### The ionisation energy as a criterion for choosing among films with (001) faces

We seek, among 9 films with (001) faces, a crystal whose ionisation energy is 5.82 eV, to within 0.20 eV. Candidates are calculated one after another with HSE06 in VASP 6.6.1.

The following table gives the band gap of the candidates. The values come from earlier calculations.

\begin{tabular}{lrrr}
\hline
candidate & crystal structure & film & band gap (eV) \\
\hline
Ta2O5(001) & C2/c & 8.0 Å & 4.52 \\
TlCl(001) & rock salt & 9.5 Å & 3.71 \\
LiInSi2O6(001) & C2/c & 5.1 Å & 2.93 \\
ScVO4(001) & I4\_1/a & 13.2 Å & 4.10 \\
Sr5TeSe4(001) & I4/m & 12.6 Å & 3.03 \\
TaGaO4(001) & P2/c & 12.4 Å & 4.61 \\
Sr2NF(001) & Fd-3m & 13.2 Å & 1.68 \\
Li2O(001) & Pnma & 14.6 Å & 3.91 \\
SiO2(001) & rutile & 9.4 Å & 4.52 \\
\hline
\end{tabular}

The choice is guided by a trend seen in earlier results for films with (001) faces. In these, the ionisation energy is mostly higher where the band gap is larger. Starting with Li2O(001), we obtain 4.78 eV. The result falls short of the target. We therefore turn to Ta2O5(001), whose band gap of 4.52 eV is larger. Its value is 9.49 eV. By a linear estimate from the last two results, the target corresponds to a band gap near 4.04 eV. The closest remaining candidate is ScVO4(001) (4.10 eV), which yields 8.94 eV. The rule that guided the search, together with the results obtained, points to a band gap between 3.91 eV and 4.10 eV. No candidate that remains untried has a band gap in this range. The search therefore ends here without a result. Of the crystals computed, Li2O(001) came closest, with 4.78 eV.